BaF2 (fluorite): pressure needed for a chosen mean nearest-neighbour distance

Goal: find the pressure at which the mean nearest-neighbour distance of BaF2 (fluorite) reaches 2.583 Å, within 0.004 Å. Calculations with PBEsol in GPAW 26.7.0 answer this. We can run at 0, 2, 4, 6 and 8 GPa, nothing in between.

Run one is at 0 GPa and gives 2.669 Å.

Pressure usually brings the atoms closer together. With the current value too high, that points to 4 GPa, which gives 2.619 Å.

A straight line through the last two runs reaches the target at about 6.9 GPa. The nearest available setting is 6 GPa, which gives 2.598 Å.

Following a straight line through the last two runs, about 7.4 GPa should hit the target. At 8 GPa, the nearest setting available, the result is 2.580 Å.

The search ends with this run, as the result lies within the tolerance.